Which pressure brings the mean nearest-neighbour distance of ZnAlGaSe4 (I-4) to 2.3963 Å, within 0.0009 Å? LDA calculations in CP2K give the answer. Calculations can be done at 0, 0.5, 1 and 2 GPa and at no other settings.

The first run, at 1 GPa, gives 2.3895 Å. The value so far is too low. Since pressure usually brings the atoms closer together, the next run uses 0 GPa, which gives 2.3983 Å. The results at 0 GPa and 1 GPa bracket the target. The next run, at 0.5 GPa, gives 2.3939 Å. The search ends without a match. Of 0 GPa and 0.5 GPa, whose results enclose the target 2.3963 Å, 0 GPa is closer with 2.3983 Å, but still outside tolerance. A linear estimate places the target at about 0.23 GPa.